Here the biaxial strain in the (100) plane serves as the setting to be tuned. The goal is a volume per atom of 10.180 Å³ for GeSnO4 (P2/c), within 0.020 Å³, as calculated with r2SCAN in the unnamed plane-wave code. The available runs cover the settings -3.6, -2.4, -1.2 and 0 %. No other setting can be run.

The first run, at -3.6 %, gives 10.037 Å³. The last result was too low. The correction follows from the fact that stretching a crystal usually gives it more volume. The next run was made at -1.2 %. This gave 10.307 Å³. A straight line through the last two runs reaches the target at about -2.3 %. The nearest available setting is -2.4 %, which gives 10.175 Å³. The target was 10.180 Å³, and this result lies within the tolerance. The search therefore ends.